# A screen of crystals that contain yttrium for a chosen band gap

We want to find which of 13 crystals that contain yttrium has a band gap of 0.90 eV, within 0.20 eV. We calculate the band gap for one candidate at a time with r2SCAN in GPAW. The following table shows the formation energy of the candidates, which earlier calculations provide.

| candidate | structure | formation energy (eV/atom) |
|---|---|---|
| YBi | rock salt | −1.15 |
| Y3Sc2InN6 | Cm | −1.67 |
| YTe | WC type | −1.51 |
| YAlO3 | P6_3/mmc | −3.53 |
| YMg | CsCl type | −0.13 |
| LaYTa2O8 | C2 | −3.52 |
| La2LuY3O9 | P3m1 | −3.74 |
| Y2Sc2InN5 | Immm | −1.60 |
| Y2O3 | Pn-3m | −3.39 |
| YSc3Al2N6 | Cm | −1.72 |
| Y3Zn2Ag | P-3m1 | −0.39 |
| YOs2 | P6_3/mmc | −0.35 |
| YGaN2 | P3m1 | −0.98 |

Earlier results for crystals that contain yttrium show that those with a higher formation energy mostly have a smaller band gap. I use this to guide the choice. Our first calculation treats La2LuY3O9 and gives a band gap of 4.55 eV. With the result above the target, we turn to a higher formation energy. The candidate YBi has a formation energy of −1.15 eV/atom and gives 0.00 eV. The last two results suggest, by a straight line, a formation energy of about −1.66 eV/atom for the target. Among the candidates left, Y3Sc2InN6 (−1.67 eV/atom) is nearest, and its result is 0.90 eV. The result falls within the tolerance, so this is the crystal the search is after.